**A target volume per atom among crystals of space group Cmcm**

Among 13 crystals of space group Cmcm I want to find one with a volume per atom of 25.6 Å³, within 0.8 Å³. The volume per atom is computed with LDA in CP2K for one candidate after another. The following table gives the mean atomic mass of the candidates, which is known beforehand.

| candidate | mean atomic mass (u) |
|---|---|
| NiB | 34.75 |
| InSb | 118.29 |
| GaIn2 | 99.79 |
| InCl | 75.13 |
| MgCl2 | 31.74 |
| TiAl2O5 | 22.73 |
| NiHS2 | 30.96 |
| CrHSe2 | 52.74 |
| InI | 120.86 |
| MgTi2O5 | 25.00 |
| CaSO4 | 22.69 |
| CoHS2 | 31.02 |
| InBr | 97.36 |

Earlier results tell me that, for crystals of space group Cmcm, the volume per atom mostly follows the mean atomic mass. This guides which candidate I try next.

To begin, I calculate NiHS2 and obtain a volume per atom of 13.4 Å³. The value falls short, so I look for a higher mean atomic mass and pick InCl, at 75.13 u. Its result is 26.2 Å³. The result lies within the tolerance of the target, which makes this the crystal I wanted.